## Screening of crystals of two elements for a target minimum direct gap

Among 16 crystals of two elements, a crystal with a minimum direct gap of 2.15 eV, within 0.20 eV, is sought. Candidates are calculated one after the other with HSE06 in the unnamed code. Relaxation of the crystal structures was carried out earlier with PBE+D3(BJ). The mean atomic mass of each candidate is already known and is listed below.

| candidate | structure | mean atomic mass (u) |
|---|---|---|
| SrO | P4/nmm | 52 |
| ZrO2 | CdI2 type | 41 |
| NiO2 | P-3m1 | 30 |
| InSe | R3m | 97 |
| WSe3 | P4/ncc | 105 |
| Sb2S3 | C2/m | 68 |
| Te3O4 | Pmmm | 64 |
| ZrSe2 | CdI2 type | 83 |
| PbO | P4/nmm | 112 |
| GaS | P6_3/mmc | 51 |
| GaSe | P6_3/mmc | 74 |
| SiSe2 | CdI2 type | 62 |
| InSe | P6_3/mmc | 97 |
| WSe2 | P6_3/mmc | 114 |
| HgSe | P3_221 | 140 |
| GaS | R-3m | 51 |

Earlier results for crystals of two elements show that those with a higher mean atomic mass mostly have a smaller minimum direct gap. This trend is used to guide the choice of candidates.

A first calculation was made for HgSe, giving 1.28 eV.

The value is too low. The search moves to a lower mean atomic mass. For WSe2, with 114 u, the result is 2.08 eV.

The result matches the target, 2.15 eV, and this crystal is accepted. The search is completed after two runs.